## Finding a crystal with a chosen ionisation energy among films with (100) faces

Here we search among 11 films with (100) faces for an ionisation energy of 5.161 eV. A result within 0.100 eV counts as a match. We calculate the candidates one after another with PBE in Quantum ESPRESSO 7.5.

For each candidate, the band gap is already known from earlier calculations. The table that follows lists them.

```
candidate      crystal structure    film  band gap (eV)
SiGeO4(100)                 Cmmm  15.3 Å           2.54
Al3AsP2(100)              Pmn2_1   7.9 Å           1.33
Cd5Te2S3(100)              I-4m2   8.8 Å           1.08
Ta2O5(100)                  Pmmn   9.7 Å           2.34
CdPbTe2(100)              Pmn2_1   9.1 Å           0.83
Pb5SeS4(100)                Immm   4.3 Å           1.61
MgSb2O6(100)            P4_2/mnm   4.7 Å           1.70
LaLuO3(100)                 Pnma   6.0 Å           3.00
Pt3Ge2(100)                 Cmcm   3.5 Å           0.20
MgZnF4(100)              P-42_1m   7.1 Å           4.61
GaAlN2(100)               Pmn2_1   6.3 Å           2.21
```

Earlier calculations on films with (100) faces show a trend that guides our choice: crystals of this kind with a larger band gap mostly have a higher ionisation energy.

1. The first candidate is Pt3Ge2(100). Its ionisation energy comes out as 4.987 eV.
2. Since the value is too low, a crystal with a larger band gap is chosen next. This is CdPbTe2(100), with 0.83 eV, and it gives 5.081 eV.

Because this result is within the tolerance, this crystal is the one we were looking for.